This search targets a shortest interatomic distance of 2.458 Å, within 0.003 Å, for TaS2 (R3m), varying the pressure. All runs use PBE+D3(BJ) in the unnamed code. Calculations are available only at the following settings: -2, 0, 1.8, 9 and 18 GPa.

The search starts at 0 GPa, with a result of 2.465 Å.
It is known that pressure usually brings the atoms closer together. As the value was too high, the search moved to 1.8 GPa, and the result was 2.457 Å.
This meets the target within the tolerance. In total, two runs were needed.
Between the runs, the interpolated setting for exactly 2.458 Å is about 1.57 GPa.